The aim is to find which of 14 crystals of space group P2_1/m has a maximum zone-centre phonon frequency without LO shift of 485.91 cm⁻¹, within 50.00 cm⁻¹. The maximum zone-centre phonon frequency without LO shift is calculated with r2SCAN in the unnamed plane-wave code, one candidate at a time.

Earlier calculations give the volume per atom of each candidate, as listed in the following table.

| candidate | volume per atom (Å³) |
|---|---|
| Ag2CO3 | 12.5 |
| SiGe | 21.4 |
| TiNi | 13.5 |
| PbTiO3 | 15.3 |
| CsPH2O4 | 14.5 |
| SiSn2C | 21.3 |
| SrTiO3 | 16.3 |
| Y2Si2O7 | 12.9 |
| Sc2Si2O7 | 11.2 |
| TiSnO3 | 14.5 |
| SiSn2Pb | 32.5 |
| NbMo | 16.7 |
| La2Si2O7 | 14.8 |
| PdPtSi2 | 14.9 |

Among crystals of space group P2_1/m, a larger volume per atom has mostly gone with a lower maximum zone-centre phonon frequency without LO shift in earlier results, and the search makes use of this. The first calculation is made for SiSn2C and yields 710.50 cm⁻¹. The value exceeds the target. The next choice is SiGe, which has a larger volume per atom of 21.4 Å³, and the calculation gives 492.80 cm⁻¹. This crystal meets the target of 485.91 cm⁻¹ within the tolerance, and the search ends after two runs.